The task is to find which of 15 crystals that contain copper has a formation energy of -0.4144 eV/atom, within 0.0700 eV/atom. The formation energy is calculated for one candidate at a time with SevenNet-l3i5 in SevenNet.

For each candidate, the mean nearest-neighbour distance is already known from earlier calculations:

```
candidate,mean nearest-neighbour distance (Å)
CoCu2Pd3Sn6 (P-3m1),2.6477
MgZnCu (Imma),2.6667
ZnCuO2 (I4_1/amd),2.1302
AlCuO2 (I-42d),1.8756
Ti2AlCu (Pmmm),2.7046
NiCuAgPt (Pmmm),2.6421
Al3Cu3Ir2 (P-6m2),2.4823
Cu3SeS2 (P-6m2),2.2650
Cu2O (Pn-3m),1.8532
Ni3CuAg2Sn2 (Pmm2),2.6477
Sr2NiCu3As4 (C222),2.6028
InCuF4 (R-3m),2.2220
NaCu3O2 (R-3m),1.9133
ZnCdCu2O4 (Pm),2.0045
Al2Cu2Pt (R3m),2.5640
```

In crystals that contain copper, the formation energy is mostly higher when the mean nearest-neighbour distance is larger, as earlier results show. The search uses this trend to pick candidates. Calculation of MgZnCu comes first and gives -0.2009 eV/atom. With the value too high, Al2Cu2Pt follows, with a smaller mean nearest-neighbour distance of 2.5640 Å. It yields -0.3202 eV/atom. Linear estimate from the last two results: a mean nearest-neighbour distance of about 2.4829 Å. Nearest candidate left: Al3Cu3Ir2, with 2.4823 Å, giving -0.3690 eV/atom. With this value inside the tolerance, the crystal is the one sought, and the workflow finishes after three runs.